For CaMgSO (R3m), we seek the pressure giving a lattice parameter a of 3.4591 Å, with a tolerance of 0.0040 Å, from PBEsol calculations carried out in GPAW 26.7.0. Calculations are available only at 0, 2.5, 5 and 7.5 GPa.

We begin at 2.5 GPa, which gives 3.4884 Å. It is known that pressure usually shortens the lattice parameters. As the result was too high, the search moved to 7.5 GPa and obtained 3.4324 Å. A straight line through the two most recent points meets the target near 5.1 GPa. The run at 5 GPa, the nearest possible setting, yields 3.4590 Å. This value falls within the tolerance, and no further runs are needed.